**Matching a wanted density within crystals of three elements**

Goal: find, among 10 crystals of three elements, one with a density of 7.6 g/cm³ (±0.1 g/cm³). Each candidate is calculated in turn with LDA in SIESTA.

Candidates and their known mean atomic mass:

| candidate | structure | mean atomic mass (u) |
|---|---|---|
| GaAuS2 | P-6m2 | 82.70 |
| Li8NbO6 | R-3 | 16.29 |
| TaNb3O10 | Cm | 44.26 |
| Al4CoNi | P4/mmm | 37.59 |
| Mg2PI | P3m1 | 51.62 |
| BaClF | P4/nmm | 63.93 |
| MgCo3O4 | P4/mmm | 33.14 |
| Ga2InAs3 | Cm | 79.84 |
| In2SeS | P2_1/m | 85.17 |
| Bi4Te3S3 | R3m | 131.49 |

For crystals of three elements, previous calculations show mean atomic mass and density mostly rising together: a higher mean atomic mass, a higher density. The choice follows from that. I started with BaClF. Its density comes out as 4.9 g/cm³. As the value fell short of the target, Bi4Te3S3, whose mean atomic mass is higher at 131.49 u, was calculated next and gave 7.6 g/cm³. That is the one, so no further candidates need to be checked.